Goal: a volume per atom of 25.71 Å³ for Al3SbAs2 (I-4m2), within 0.01 Å³, by adjusting the strain along [001] under uniaxial stress. All runs use PBE in GPAW 26.7.0. The workflow only runs at a fixed set of settings, so I can choose among -1.5, -0.75, 0, +0.75 and +1.5 % and no other values.

Starting at 0 %, I get 25.63 Å³. So far the result has been too low. Stretching a crystal usually gives it more volume, which is why I chose +1.5 % for the next run. The result was 25.77 Å³. A linear estimate from the last two runs puts the target near +0.86 %, so I run at +0.75 %, the closest setting available. It gives 25.70 Å³. With that, the target is met and no further runs are needed.